Which of the crystals of space group P4/mmm reaches the wanted formation energy?

Among 17 crystals of space group P4/mmm, we look for a formation energy of -0.574 eV/atom, within 0.100 eV/atom. One candidate at a time, PBE calculations in SIESTA give the formation energy.

We start from the mean nearest-neighbour distance of each candidate, which earlier calculations provide. These values appear in the table below.

| candidate | mean nearest-neighbour distance (Å) |
|---|---|
| InAg6Sn | 3.01 |
| Ti3Zn5 | 2.72 |
| Cd7Sn | 3.14 |
| AlNi | 2.51 |
| Ca2Cd2SO3 | 2.35 |
| K2HfMoO6 | 2.15 |
| BaSrZrSnO6 | 2.25 |
| MgHgS2 | 2.73 |
| Zn2TeSe | 2.78 |
| Ni3PtRu4 | 2.60 |
| LiInO | 2.19 |
| SrZr2PbO6 | 2.26 |
| NiCu | 2.50 |
| Sr3HfSn2O9 | 2.24 |
| NbCo2Cu | 2.56 |
| FeNi | 2.52 |
| Al2CuRu | 2.59 |

For crystals of space group P4/mmm, earlier results link a larger mean nearest-neighbour distance to a higher formation energy in most cases, and we pick candidates accordingly.

1. We begin with SrZr2PbO6 and obtain a formation energy of -2.953 eV/atom.
2. Since the value is too low, we try Zn2TeSe, which has a larger mean nearest-neighbour distance (2.78 Å). It gives -0.274 eV/atom.
3. From the last two points, a straight line gave about 2.72 Å for the mean nearest-neighbour distance at the target. Ti3Zn5, with 2.72 Å, was nearest among those left and gave -0.214 eV/atom.
4. Contrary to the rule of thumb, the value for Ti3Zn5 lies further off, so the mean nearest-neighbour distance is not the whole story. Since the value is too high, we try Ni3PtRu4, which has a smaller mean nearest-neighbour distance (2.60 Å). It gives 0.142 eV/atom.
5. The result for Ni3PtRu4 runs against the rule of thumb, so other factors besides the mean nearest-neighbour distance play a part. Since the value is too high, we try Ca2Cd2SO3, which has a smaller mean nearest-neighbour distance (2.35 Å). It gives -1.851 eV/atom.
6. Fitting a straight line to the last two results gives about 2.51 Å for the mean nearest-neighbour distance. The closest candidate left is AlNi (2.51 Å), which yields -0.669 eV/atom.

AlNi gives -0.669 eV/atom and so meets the target of -0.574 eV/atom.